Data on In12CuAg2Au (Pmm2): density versus pressure

Calculations with PBEsol in SIESTA were used to determine at which pressure the density of In12CuAg2Au (Pmm2) comes to 8.17 g/cm³, within 0.01 g/cm³. Runs are available at 0, 0.5, 1 and 2 GPa and at no other settings, which means the setting in question can only be one of these.

At 0 GPa, the first value obtained is 8.02 g/cm³.

It is known that pressure raises the density. With the current value too low, this pointed the search toward 1 GPa, and the run there gave 8.16 g/cm³.

Since the value is within the tolerance, the search ends at this run, having used two runs in total.